For LaMg2Te3F (P-6m2), we look for the biaxial strain in the (0001) plane that gives a volume per atom of 26.426 Å³ within 0.040 Å³. The volume per atom is calculated with PET-MAD-S 1.6, using UPET. Runs can be done at 0, +0.8, +1.6 and +2.4 %, and at no other setting.

The first run, at +0.8 %, gives 25.835 Å³.

At this point the result is too low. It is known that stretching a crystal usually gives it more volume. Applying this, the next setting is +1.6 %, and the run gives 26.128 Å³.

A straight line through the last two runs reaches the target at about +2.41 %. The nearest available setting is +2.4 %, and it gives 26.418 Å³.

This result is within the tolerance, and the search ends after three runs.